Goal: find the strain along [001] under uniaxial stress at which the mean nearest-neighbour distance of NaLaTi2O6 (I-42m) reaches 2.0522 Å, within 0.0008 Å. Calculations with PBEsol in GPAW. The grid of settings is fixed at -2.25, -1.5, -0.75 and 0 %, so every run has to use one of these.

Starting at 0 %: 2.0569 Å.

Current result: too high. Because stretching a crystal usually moves its atoms apart, −0.75 % is the setting to try next. The run gives 2.0517 Å. The target is met within tolerance after two runs. No further runs.